### Which of the crystals of four elements comes closest to the target density

Using LDA in CP2K 2026.2, we searched among 10 crystals of four elements for one whose density is 6.29 g/cm³, allowing a deviation of 0.10 g/cm³, and calculated the candidates one by one.

The table below gives the mean atomic mass of each candidate, which was known before the search began.

```
candidate     structure  mean atomic mass (u)
ZrSiN2O              Cm                  32.7
AlGa3P2N2            Cm                  40.8
In2Sb2Te3Se3       Imm2                 109.3
CsKCa2As2          Pmmm                  67.0
AlGaInP3             Cm                  50.7
Ge4TeSeS2          Pmmm                  70.2
HgPbSb2Te5         P3m1                 143.3
Zn5HgTe4Se2        P3m1                  99.7
Al2GaBSb4          Pmm2                  77.7
SnH4N2F2           C2/m                  21.0
```

Earlier results for crystals of four elements show that those with a higher mean atomic mass mostly also have a higher density, and this was used to guide the choice of candidates. The search opened with CsKCa2As2, which gave 3.11 g/cm³. Since the value lay below the target, the next candidate was HgPbSb2Te5, which has a higher mean atomic mass of 143.3 u, and its calculation returned 7.84 g/cm³. A linear estimate from the latest two points places the target at a mean atomic mass of about 118.3 u, and In2Sb2Te3Se3, whose mean atomic mass of 109.3 u is closest among those left, gave 6.70 g/cm³. A straight line through the last two results puts the target at a mean atomic mass of about 97.1 u. Of the remaining candidates, Zn5HgTe4Se2 comes nearest with 99.7 u, and it gave 6.24 g/cm³. This is the crystal that was sought, so the search ended here after four runs.